To find an entropy at 298 K of 40.7 J/(K·mol of atoms) within 0.9 J/(K·mol of atoms) among 12 crystals that contain magnesium, we calculated the candidates one at a time with PBEsol in VASP 6.6.1.

We already have the mean atomic mass for all candidates, as shown here:

\begin{tabular}{lr}
\hline
candidate & mean atomic mass (u) \\
\hline
MgZnSe2 (R3m) & 61.9 \\
MgSnO3 (R-3) & 38.2 \\
Mg2TeSe (Cm) & 63.8 \\
MgAuSn (half-Heusler) & 113.3 \\
Mg2Ge (antifluorite) & 40.4 \\
RbKMg2F6 (Fm-3m) & 28.7 \\
Li2MgIn (Heusler) & 38.3 \\
MgZn2Se3 (I-4m2) & 65.3 \\
BaSrMg4Sb4 (C2/m) & 80.9 \\
Mg4Ag3Au (Im-3m) & 77.2 \\
MgHf2B6 (R-3m) & 49.6 \\
MgTe2 (Pa-3) & 93.2 \\
\hline
\end{tabular}

Since earlier results for crystals that contain magnesium show a higher mean atomic mass mostly going with a higher entropy at 298 K, the search follows that pattern when choosing candidates. We start with BaSrMg4Sb4, which gives 38.4 J/(K·mol of atoms). Too low. We move to a higher mean atomic mass and try MgTe2 (93.2 u), which gives 40.7 J/(K·mol of atoms). So this is the crystal we were looking for.